**Identifying, among films with (10-10) faces that contain ruthenium, a crystal with a specified work function**

The aim here is to identify, among 10 films with (10-10) faces that contain ruthenium, a crystal whose work function equals 4.063 eV within 0.040 eV. Candidates are calculated one after another with PBE in GPAW. The table below lists the mean nearest-neighbour distance of each candidate, taken from earlier calculations.

```
candidate         crystal structure                     film  mean nearest-neighbour distance (Å)
CoRu4(10-10)                      –  12 Å, Co at the surface                               2.5959
Al6Cu2Ru(10-10)               P-3m1                    3.5 Å                               2.4365
IrRu4(10-10)                      –  12 Å, Ir at the surface                               2.6356
PtRu2(10-10)                      –   7 Å, Pt at the surface                               2.6282
Al2Ru(10-10)                      –   7 Å, Ru at the surface                               2.5714
Ru(10-10)                         –  12 Å, Ru at the surface                               2.6355
NiRu2(10-10)                      –   7 Å, Ni at the surface                               2.5486
Fe4Ni3Ru2(10-10)                  –  10 Å, Ru at the surface                               2.4422
FeRu4(10-10)                      –  12 Å, Fe at the surface                               2.6092
IrRu2(10-10)                      –   7 Å, Ir at the surface                               2.6184
```

The choice is guided by a trend in earlier results for films with (10-10) faces that contain ruthenium: those with a larger mean nearest-neighbour distance mostly show a larger work function.

For IrRu4(10-10), the first candidate, the calculation yields 5.300 eV. This result is too high, so a crystal with a smaller mean nearest-neighbour distance is taken next: Fe4Ni3Ru2(10-10), with a mean nearest-neighbour distance of 2.4422 Å. It gives 4.742 eV. Being too high, this value points to a crystal with a smaller mean nearest-neighbour distance. Al6Cu2Ru(10-10), with 2.4365 Å, is calculated next and gives 4.070 eV. Accordingly, this is the crystal that was looked for, and no further candidates need be examined.